The task here is to find the biaxial strain in the (100) plane at which the volume per atom of ThSbTe (P4/nmm) comes to 30.6 Å³, within 0.1 Å³. We answer it by calculation with r2SCAN in the unnamed code. Only a discrete set of settings can be examined here, namely -2, -1, 0, +1 and +2 %.

The search starts at 0 %, where the calculation gives 30.3 Å³. It helps here to recall that stretching a crystal usually gives it more volume. The value obtained so far is too low, so the next run uses +2 %, on the side this indicates, and yields 30.9 Å³. The last two runs, joined by a straight line, point to roughly +1.0 %. At +1 %, the nearest available setting, the result is 30.6 Å³. This is close enough to the target, and no further run is needed.